### Search over biaxial strain in the (0001) plane for a set band gap of GaInSe2 (P3m1)

Question: at which biaxial strain in the (0001) plane does the band gap of GaInSe2 (P3m1) reach 1.101 eV, within 0.020 eV? Calculations with r2SCAN+D3(BJ) in VASP are used to find out. We can set up runs at -0.75, 0, +0.75 and +1.5 % and at no other setting.

First run at +0.75 %: 0.797 eV. The value is below the target. To learn the direction, 0 % is tried next and gives 0.946 eV.

Straight-line estimate: -0.78 %. The run at -0.75 %, nearest to it, yields 1.109 eV. That meets the target: -0.75 %, with 1.109 eV, after three runs.